Which of 11 crystals that contain aluminium reaches a band gap of 1.266 eV, within 0.200 eV? Candidates are calculated one after another with rev-vdW-DF2 in VASP 6.6.1. For each candidate, the mean nearest-neighbour distance is available from earlier calculations. The values are as follows.

| candidate | structure | mean nearest-neighbour distance (Å) |
|---|---|---|
| AlGa2N3 | Imm2 | 1.9159 |
| Ta2Al3Ir | P6_3/mmc | 2.6312 |
| AlGaIn2Te4 | P3m1 | 2.7153 |
| Al2In2SbN3 | P3m1 | 2.0918 |
| AlGa3B2N6 | P3m1 | 1.8023 |
| Al4B2As3N3 | P3m1 | 2.0145 |
| AlPO4 | I-42m | 1.6094 |
| AlBN2 | Pmmn | 1.5563 |
| Al2B4As3N3 | Amm2 | 1.7047 |
| AlH2N | P3m1 | 1.3268 |
| Al2SbF | P-6m2 | 2.5452 |

Among crystals that contain aluminium, a larger mean nearest-neighbour distance has mostly gone with a smaller band gap in earlier results. The search uses this to choose candidates.

Candidate one, Al4B2As3N3, yields 0.000 eV. The value is too low. AlPO4, whose mean nearest-neighbour distance is smaller at 1.6094 Å, gives 4.646 eV. The last two results, joined by a straight line, point to a mean nearest-neighbour distance of about 1.9041 Å. Next is AlGa2N3 (1.9159 Å): 2.385 eV. The results and the guiding rule place the required mean nearest-neighbour distance between 1.9159 Å and 2.0145 Å, for a target of 1.266 eV. No remaining candidate has a mean nearest-neighbour distance in that range, so the search ends here. The nearest value obtained was 2.385 eV, for AlGa2N3.